# Matching a required bulk modulus within crystals of space group P6/mmm

The aim is to find which of 9 crystals of space group P6/mmm has a bulk modulus of 126.5 GPa, to within 4.0 GPa. The bulk modulus is calculated for one candidate at a time with SevenNet-0 in SevenNet. Each candidate's formation energy is already known from earlier work and is given in the table below.

| candidate | formation energy (eV/atom) |
|---|---|
| CaLi5 | 0.017 |
| LiGa2 | −0.275 |
| ScTi6Sn6 | −0.464 |
| InBi2 | 0.013 |
| NbFe6Si6 | −0.491 |
| ThNi2H2 | −0.417 |
| SrLaCu10 | −0.125 |
| Mn3CdGe2 | 0.003 |
| RbSrAu10 | −0.320 |

Candidates are picked using a trend seen in earlier results for crystals of space group P6/mmm, where a higher formation energy mostly goes with a lower bulk modulus.

1. The first calculation, for NbFe6Si6, gives a bulk modulus of 198.8 GPa.
2. The value is above the target. The next candidate has a higher formation energy: LiGa2, at −0.275 eV/atom, which gives 41.0 GPa.
3. Drawing a straight line through the two latest results gives a formation energy of about −0.392 eV/atom. ThNi2H2, with −0.417 eV/atom, is the nearest of those remaining and gives 140.7 GPa.
4. This is too high, so a crystal with a higher formation energy is tried next: RbSrAu10, whose formation energy is −0.320 eV/atom. It gives 77.1 GPa.

The search ended without a match. Going by the results so far and the rule that guided the search, the wanted crystal should have a formation energy between −0.417 eV/atom and −0.320 eV/atom, but none of the untried candidates falls within that range. The closest result was that of ThNi2H2, at 140.7 GPa.